# Finding the biaxial strain in the (001) plane that gives SrAg2Si2 (I4/mmm) a target strain normal to the plane

We search for the biaxial strain in the (001) plane that sets the strain normal to the plane of SrAg2Si2 (I4/mmm) to 1.0 % within 0.2 %. Each run uses PBEsol in VASP. Calculations are available only at -2, -1, +1 and +2 %.

We begin with +2 %, which gives −1.8 %. The current result is too low. It is known that a crystal that is stretched in a plane usually gets thinner across it. This points to +1 %, which yields −0.9 %. We draw a straight line through the last two results. It reaches the target at about −1.1 %. At −1 %, the nearest option, we obtain 0.9 %. This agrees with the target within the tolerance, and the search ends.